Among 12 crystals that contain gallium, one is sought with a band gap of 7.28 eV, within 0.20 eV. Since each band gap must be calculated with DD-RSH-CAM in the unnamed code, the candidates are taken one by one. The geometries entering these calculations come from an earlier relaxation with HSE06. The following table gives the known mean atomic mass of every candidate.

```
candidate           mean atomic mass (u)
ZnGa2SiAs4 (I-42m)                 66.57
YGaO3 (R-3c)                       41.33
LaGaO3 (R-3c)                      51.33
Ga2CuPS2 (I-4m2)                   49.68
GaInCu2S4 (I-4)                    54.98
Ga4Cu2P2SeS3 (C2)                  53.59
ZnAlGaSiAs4 (I-4)                  61.23
Ga4Cu2P2Se3S (C2)                  61.41
Ga2CuPSe2 (I-4m2)                  65.32
GaCuSe2 (I-42d)                    72.80
Ga2CuPSeS (C222_1)                 57.50
LaYGa2O6 (R32)                     46.33
```

In earlier results for crystals that contain gallium, the mean atomic mass and the band gap mostly move in opposite directions: a higher mean atomic mass goes with a smaller band gap. This is used to select the next candidate.

For ZnAlGaSiAs4, taken first, the result is 1.91 eV. The result falls short of the target. The next candidate therefore has a lower mean atomic mass: YGaO3 (41.33 u), which gives 7.24 eV. The result falls within the tolerance, and the search among the crystals stops here after two runs.